### Selecting from lead-doped crystals by substitution energy

This search aims to identify, among 14 lead-doped crystals, one whose substitution energy equals 1.367 eV within 0.300 eV. The substitution energy of each candidate is computed individually with PBEsol in Quantum ESPRESSO.

For each candidate, the distance to the site's neighbours has already been calculated. The values are as follows.

| candidate | crystal structure | defect | mean distance to neighbours (Å) |
|---|---|---|---|
| Na3CaYSe4 | P-43m | Pb-doped, cell of 36 atoms | 2.8703 |
| ZrN | rock salt | Pb-doped, cell of 32 atoms | 2.4109 |
| GaB5As3P3 | P3m1 | Pb-doped, cell of 36 atoms | 2.5547 |
| LaCrO3 | R-3c | Pb-doped, cell of 40 atoms | 2.7059 |
| Zr4Ti4N5 | P-4m2 | Pb-doped, cell of 26 atoms | 2.7045 |
| Ga2In5P7 | Imm2 | Pb-doped, cell of 28 atoms | 2.6886 |
| SrF2 | I4/mmm | Pb-doped, −2.25% biaxial strain in the (001) plane, cell of 24 atoms | 2.5115 |
| SrTiO3 | cubic perovskite | Pb-doped, cell of 35 atoms | 2.7773 |
| MgAl2C2 | P-3m1 | Pb-doped, cell of 30 atoms | 2.3912 |
| TlPt5Si | P4/mmm | Pb-doped, +2.25% biaxial strain in the (001) plane, cell of 28 atoms | 2.8973 |
| InAlN2 | P3m1 | Pb-doped, cell of 36 atoms | 2.2584 |
| NbAu3Te4 | P-43m | Pb-doped, cell of 32 atoms | 3.0149 |
| HfTi3N4 | R-3m | Pb-doped, cell of 32 atoms | 2.3348 |
| Al3InO6 | R3 | Pb-doped, cell of 40 atoms | 2.2469 |

Earlier results for lead-doped crystals show that those with a larger distance to the site's neighbours mostly have a lower substitution energy. This guides the choice of candidates.

1. The first crystal taken up is Pb-doped Zr4Ti4N5, and its substitution energy is found to be 2.295 eV.
2. As the value is too high, a candidate with a larger distance to the site's neighbours is selected, namely Pb-doped SrTiO3, with 2.7773 Å. Its result is 4.433 eV.
3. The value for Pb-doped SrTiO3 lies further from the target than before, although the rule of thumb suggested otherwise. Factors other than the distance to the site's neighbours therefore play a role. The search is continued. Because the result lies above the target, the choice falls on a crystal with a larger distance to the site's neighbours, namely Pb-doped NbAu3Te4 (3.0149 Å). The calculated value is 1.490 eV.

The crystal thus meets the target of 1.367 eV, and the search concludes.